Among 9 crystals that contain oxygen, which has a density of 4.313 g/cm³, within 0.100 g/cm³? To find out, we calculated the density of one candidate at a time with SevenNet-l3i5+D3(BJ) in SevenNet 0.13.0.

The table below lists the mean atomic mass of each candidate, which is already known.

```
candidate           mean atomic mass (u)
SrTiO3 (I4/mcm)                    36.70
Hf2In2O7 (C2/m)                    63.51
Sr2HfPbO6 (P4/mmm)                 65.69
BaSrHf2O6 (P4/mmm)                 67.79
BiSbO4 (P2_1/c)                    65.79
SiSn3O8 (C2/m)                     42.68
ZrTiO4 (Pmma)                      33.85
BNO4 (I-4)                         14.80
Y2BiSbO7 (Imma)                    56.41
```

Among crystals that contain oxygen, a higher mean atomic mass mostly goes with a higher density, according to earlier results. This guides which candidate to try next. A first calculation for SiSn3O8 gives 6.361 g/cm³. This is above the target, so we turned to ZrTiO4, whose mean atomic mass of 33.85 u is lower. Its result is 4.297 g/cm³. The search is complete: this is the crystal being looked for.